The target is a bulk modulus of 95.0 GPa for Al4CO4 (Cmc2_1), with a tolerance of 2.0 GPa. We vary the share of Al replaced by Ga and calculate each setting with MACE-MPA-0 in MACE. We can run the calculation at 37.5, 50, 87.5 and 100 %, and at no other setting.

A first run at 100 % yields 77.0 GPa. Because the first run already sat at the end of the range and came out too low, every remaining setting lies on one side of it. We therefore continued with 87.5 % and obtained 80.7 GPa. A linear estimate from the last two runs puts the target near 39 %. We run at 37.5 %, the closest setting available, and get 107.6 GPa. Following a straight line through the last two runs leads to roughly 61 %. The closest available setting, 50 %, yields 95.6 GPa. This meets the target of 95.0 GPa within the tolerance, so no further runs are needed.